Here's a search through 13 crystals that contain niobium for an effective electron mass of 2.00 mₑ (tolerance 0.02 mₑ). Each effective electron mass is an HSE06 calculation in the unnamed plane-wave code, done one candidate at a time. Here is the band gap for each candidate, taken from earlier calculations:

| candidate | structure | band gap (eV) |
|---|---|---|
| Rb2KNb3O9 | P3m1 | 4.126 |
| SrNb6O16 | Amm2 | 3.215 |
| SrCa3Nb2O9 | P-3m1 | 4.487 |
| Rb2KTa2NbO9 | P3m1 | 3.945 |
| Ba2SrCaNb2O9 | P-3m1 | 4.501 |
| Sc2TaNbO8 | P2 | 5.372 |
| TaNbIn2O8 | P2 | 5.032 |
| RbNbO3 | R3m | 4.244 |
| KNbO3 | R3m | 3.894 |
| RbK2Nb3O9 | P3m1 | 4.016 |
| BaSrCa2Nb2O9 | P-3m1 | 4.636 |
| Rb2KTaNb2O9 | P3m1 | 4.022 |
| BaNb6O16 | Amm2 | 3.114 |

For crystals that contain niobium, earlier results suggest that those with a larger band gap mostly have a larger effective electron mass too. That helps narrow down which candidate to try.

1. The first calculation is for SrNb6O16. It gives 0.60 mₑ.
2. Too low means going to a larger band gap. For Sc2TaNbO8 (band gap 5.372 eV) the result is 1.99 mₑ.

It's within the tolerance, so this is the one. Total: two runs.